At which share of S replaced by Te does the formation energy of Pb2SeS (Cm) reach -0.466 eV/atom, within 0.007 eV/atom? Answered by revTPSS calculations in VASP. Runs are possible only at 0, 33.3, 66.7 and 100 %.

The first setting, 33.3 %, gives -0.484 eV/atom. The result is too low. To find the direction, a run at 0 % follows: -0.517 eV/atom. A straight line through the last two runs reaches the target near 51 %. The nearest available setting is 66.7 %, which gives -0.451 eV/atom. The search ends with no setting in tolerance. The results for the neighbouring settings 33.3 % and 66.7 % bracket the target of -0.466 eV/atom. 66.7 % comes closest, at -0.451 eV/atom. Interpolating linearly between them gives about 52 %.